Runs with PBE in the unnamed plane-wave code are used to find the uniaxial strain along z at which AlN (wurtzite) reaches a width of the top valence band of 2.26 eV. A deviation of up to 0.01 eV is accepted. The runs are limited to 0, +0.6, +1.2, +1.8 and +3 %.

First run: at 0 %, the value is 2.34 eV.

The first run sat at the edge of the available settings. Its value came out too high. All remaining candidates lie on one side, and +1.2 % is next. It yields 2.26 eV.

The result lies within the tolerance. No further runs are needed.